# Worked exercise: screening films that contain phosphorus for a given ionisation energy

Out of 9 films that contain phosphorus, the aim was to find one with an ionisation energy of 4.330 eV, allowing 0.020 eV. Candidates were calculated one after another with r2SCAN+rVV10 in VASP. The structures used here had first been relaxed with a different method, r2SCAN.

Before the search, we gathered the band gap of each candidate from earlier calculations:

```
candidate       crystal structure    film  band gap (eV)
InBP2(11-20)                  R3m   5.4 Å           0.23
MgGeP2(010)                Pna2_1  16.3 Å           1.63
In3As2P(100)                I-4m2   8.5 Å           1.23
AlInAsP(100)               Pmn2_1   6.1 Å           0.95
Mg4PBr5(10-10)              P-62m   6.8 Å           3.09
Ga2PN(11-20)                  R3m   7.0 Å           1.29
In2SbP(11-20)                P3m1   8.9 Å           1.32
In2AsP(11-20)                P3m1   4.2 Å           2.16
BP(110)               zinc blende   9.6 Å           0.73
```

Earlier data on films that contain phosphorus showed a larger band gap mostly paired with a higher ionisation energy. The next candidate was chosen with this in mind. The search started with AlInAsP(100). Its ionisation energy was 5.646 eV. Since the last result was too high, a candidate with a smaller band gap was taken. For InBP2(11-20) (0.23 eV), 4.321 eV was obtained. The value was close enough to 4.330 eV, and the search stopped with this crystal.